The target is a maximum zone-centre phonon frequency without LO shift of 434 cm⁻¹, within 20 cm⁻¹, among 10 crystals of space group C2/m. Calculations with PET-OMat-S in UPET 0.3.1 were done for one candidate at a time.

The bulk modulus of each candidate is already known from earlier calculations and is listed in the table below.

```
candidate   bulk modulus (GPa)
Sc5InN6                  187.3
Au4Pd                    141.6
TaNbV2C4                 281.2
MnCuB8                   216.8
Ni2AgAu                  144.7
Y3In4N7                  151.3
Si5Sn                     75.2
W3Mo5N8                  349.6
TiAl6Mo                  120.8
Sc2GaIn2N5               173.2
```

Previous results indicate that, for crystals of space group C2/m, those with a higher bulk modulus tend to have a higher maximum zone-centre phonon frequency without LO shift as well. I used this to select the candidates. First, Ni2AgAu was calculated, and the result is 235 cm⁻¹. The value is below the target, so the next candidate has a higher bulk modulus. This is MnCuB8 (216.8 GPa), which gives 890 cm⁻¹. The last two results give a linear estimate of about 166.6 GPa for the bulk modulus. Among those left, Sc2GaIn2N5 comes nearest at 173.2 GPa, and its result is 575 cm⁻¹. Based on a straight line through the last two results, the bulk modulus needed is about 153.7 GPa. The closest remaining candidate is Y3In4N7 (151.3 GPa), giving 542 cm⁻¹. The search therefore ended without a match. On the basis of the results so far and the rule guiding the search, the crystal being sought should have a bulk modulus between 144.7 GPa and 151.3 GPa, yet none of the untried candidates falls within that range. The closest result was that of Y3In4N7, at 542 cm⁻¹.